## Solving for biaxial strain in the (0001) plane: the density of CdSiAs2 (R3m)

Which biaxial strain in the (0001) plane yields a density of 4.775 g/cm³ (within 0.020 g/cm³) for CdSiAs2 (R3m)? We answer with PBEsol calculations in GPAW. The set of possible settings consists of -2.4, -1.2, 0, +1.2 and +2.4 % and nothing in between.

At 0 %, the first calculation yields 4.925 g/cm³. We know that stretching a crystal usually lowers its density. With the current value too high, this points to +1.2 %, which yields 4.847 g/cm³. A straight line through the last two runs reaches the target at about +2.3 %. The nearest available setting, +2.4 %, gives 4.773 g/cm³. With this run the target 4.775 g/cm³ is met within the tolerance. The search is complete after three runs.